For Zr3Si3N8 (R3), which biaxial strain in the (0001) plane brings the effective electron mass to 1.17 mₑ, give or take 0.02 mₑ? We find out by running PBEsol in VASP. Calculations can be done at -4.5, -3, -1.5 and 0 % and at no other settings.

Starting at 0 %, we obtain 1.07 mₑ.

We started at the edge of the range and landed too low. From here the search can only go one way, so we try -3 %. This gives 1.27 mₑ.

A linear estimate from the last two points puts the target near -1.5 %, so we run at -1.5 %, the closest setting, and get 1.16 mₑ.

That is within the tolerance, so the search ends here after three runs.